Question: at what pressure is the density of Hf3Nb2N5 (R-3m) equal to 12.083 g/cm³, within 0.020 g/cm³? Method: PET-OMAD-S calculations with UPET. The choice is limited to 0, 3, 6 and 12 GPa, the only settings at which runs can be made.

The first run, at 12 GPa, gives 12.432 g/cm³.

So far the result is too high. We know that pressure raises the density, so we move to 3 GPa and get 12.085 g/cm³.

This meets the target within the tolerance, and the search ends.